### Which of the crystals of space group P-4m2 that contain sulfur has the wanted shear modulus

The question is which of 11 crystals of space group P-4m2 that contain sulfur has a shear modulus of 11.2 GPa, within 0.5 GPa. The shear modulus is calculated for one candidate at a time, with PET-MAD-S 1.6 in UPET.

For each candidate, earlier calculations provide the formation energy. The table collects these values.

| candidate | formation energy (eV/atom) |
|---|---|
| BeHgS2 | -0.6722 |
| Cd6Te5S | -0.6053 |
| Cd4TeSeS2 | -0.7269 |
| Hg2SeS | -0.2379 |
| CuInS2 | -0.6606 |
| Mg4Te3S | -1.1978 |
| Hg6Te5S | -0.2009 |
| Hg4Te3S | -0.1963 |
| MgHgS2 | -0.9429 |
| Cd2SeS | -0.7912 |
| Zn6Te5S | -0.6356 |

Earlier results for crystals of space group P-4m2 that contain sulfur help here. In them, formation energy and shear modulus mostly move in opposite directions. The choice of candidate follows from this.

First, Hg2SeS is calculated. Its shear modulus is 13.2 GPa. The value is too high. We therefore choose a crystal with a higher formation energy. That crystal is Hg4Te3S, with -0.1963 eV/atom. It gives 11.4 GPa. The result lies within the tolerance. So this is the crystal sought.